### Search among crystals that contain aluminium for a specified Young's modulus

Which of 8 crystals that contain aluminium has a Young's modulus of 35.4 GPa, within 3.0 GPa? The Young's modulus is calculated with PET-OMAD-S in UPET, one candidate at a time. The table below lists the candidates together with their mean nearest-neighbour distance, as obtained in earlier calculations.

```
candidate   structure  mean nearest-neighbour distance (Å)
AlInTe3           R-3                                 2.80
Sc4AlN5          I4/m                                 2.16
AlGa3In2P6         Cm                                 2.39
GaAl3As4        Pm-3m                                 2.63
AlIn4Sb4As       R-3m                                 2.90
AlGa3P4           R3m                                 2.36
AlInSe3           R-3                                 2.57
AlGaCu6          Pmm2                                 2.56
```

In earlier results for crystals that contain aluminium, the mean nearest-neighbour distance and the Young's modulus mostly change in opposite directions: a larger mean nearest-neighbour distance is accompanied by a lower Young's modulus. The choice of candidates follows this trend. The first candidate is AlInSe3, and its Young's modulus comes out as 68.5 GPa. As the value lies above the target, GaAl3As4 is selected, having a larger mean nearest-neighbour distance of 2.63 Å. It gives 76.9 GPa. For GaAl3As4, the rule of thumb fails, as the result departs from the target. Other factors besides the mean nearest-neighbour distance must play a part, and the search proceeds. Since the result is too high, a larger mean nearest-neighbour distance is required. The candidate AlInTe3 (2.80 Å) gives 34.1 GPa. The target, 35.4 GPa, is met by this crystal, which is therefore the one sought.